**A search among crystals that contain scandium for a chosen band gap**

Calculations with LDA in VASP were made, one candidate at a time, to find which of 14 crystals that contain scandium reached a band gap of 1.13 eV, within 0.10 eV.

Earlier calculations had provided the formation energy for every candidate. These values are given in the following table.

| candidate | structure | formation energy (eV/atom) |
|---|---|---|
| Sc2Al2InN5 | C2/m | -1.47 |
| Sc3AlSi | Pm-3m | -0.12 |
| LaSc3 | Cu3Au type | 0.09 |
| ScAl2BiO6 | I-42m | -3.01 |
| ScBO3 | R-3c | -3.40 |
| ScZnAlO4 | Imma | -3.12 |
| Sc3ZnO | Pm-3m | -1.63 |
| Sc3TiN4 | Pm-3m | -2.28 |
| Sc2TaNbO8 | P2 | -3.55 |
| Ba2ScSbS6 | Fm-3m | -1.42 |
| ScGa2InO6 | P-6m2 | -2.60 |
| Ba2ScTaO6 | Fm-3m | -3.63 |
| ScMn2 | P6_3/mmc | -0.20 |
| Mg2ScTaO6 | Fm-3m | -2.82 |

Earlier results for crystals that contain scandium showed that those with a higher formation energy mostly had a smaller band gap, and this guided the choice of candidates.

1. First, ScBO3 was calculated, with a result of 4.24 eV.
2. To bring the value down, the search moved to a higher formation energy: Sc2Al2InN5, with -1.47 eV/atom, gave 1.07 eV.

With this result the crystal being looked for had been found, after two runs.